Finding the pressure that gives Al2AsP (R3m) a wanted lattice parameter c

Here we search for the pressure that gives Al2AsP (R3m) a lattice parameter c of 18.91 Å, within 0.03 Å, using GFN1-xTB in tblite 0.8.0. Only the settings 0, 2, 4 and 8 GPa are available for runs.

At 0 GPa, the first result is 19.22 Å. The current value is too high. Since pressure usually shortens the lattice parameters, we choose 2 GPa, and the result is 19.04 Å. A linear estimate from the last two runs points to about 3.4 GPa, so we run at 4 GPa, the closest setting, and get 18.89 Å. The result is within the tolerance, so no more runs are needed. The search took three runs.